## Search over pressure for a wanted band gap of MoSe2 (P6_3/mmc)

Sought: the pressure at which MoSe2 (P6_3/mmc) has a band gap of 0.506 eV, within 0.010 eV. Calculations with PBE+D3(BJ) in VASP. The available settings are limited to 0, 1, 2 and 4 GPa.

The first run, at 0 GPa, gives 0.727 eV. 2 GPa is tried next, as the first run, made at the outermost setting, came out too high and left settings on one side only. Result: 0.604 eV. By a straight line through the last two runs, the target lies at about 3.6 GPa. Run at 4 GPa, the nearest available: 0.509 eV. With 0.509 eV at 4 GPa, the target of 0.506 eV is met after three runs.